## Searching crystals of space group I-42m for a chosen elastic constant C12

We have 15 crystals of space group I-42m and want one with an elastic constant C12 of 32.9 GPa, give or take 4.0 GPa. Each candidate gets its own PBEsol calculation in the unnamed code.

The table below shows the mean nearest-neighbour distance of every candidate, taken from earlier calculations.

| candidate | mean nearest-neighbour distance (Å) |
|---|---|
| Zn2AlAgSe4 | 2.4363 |
| LiMg2InS4 | 2.4356 |
| Zn2AlAgS4 | 2.3068 |
| MgCu2SiS4 | 2.2175 |
| HfZnGa2N4 | 1.9808 |
| Al4GeSb2Te | 2.5443 |
| Ca2AlAgTe4 | 2.7481 |
| Mg2InCuS4 | 2.3565 |
| Zn2AlAgO4 | 1.8914 |
| Zr3GeO8 | 1.9451 |
| NaZn2AlTe4 | 2.6693 |
| Zn2GaAgS4 | 2.3194 |
| Ag2HgSnSe4 | 2.5941 |
| Zn2AlAgTe4 | 2.6426 |
| MgAg2SiSe4 | 2.4101 |

The search draws on a trend in earlier results for crystals of space group I-42m. Those with a larger mean nearest-neighbour distance mostly show a lower elastic constant C12. The first candidate is MgAg2SiSe4, and its elastic constant C12 comes out at 51.2 GPa. That is too high, so we pick a crystal with a larger mean nearest-neighbour distance: Al4GeSb2Te, with 2.5443 Å. It gives 40.5 GPa. Drawing a straight line through the latest two points, we expect the target at a mean nearest-neighbour distance of about 2.6396 Å. Zn2AlAgTe4, with 2.6426 Å, is the nearest choice and returns 40.7 GPa. The result for Zn2AlAgTe4 moves away from the target, against the rule of thumb, so the mean nearest-neighbour distance is not all that counts. The search continues. To bring the value down, we try NaZn2AlTe4, with a mean nearest-neighbour distance of 2.6693 Å, which is larger. It returns 32.1 GPa. That matches the target of 32.9 GPa, and the search ends after four runs.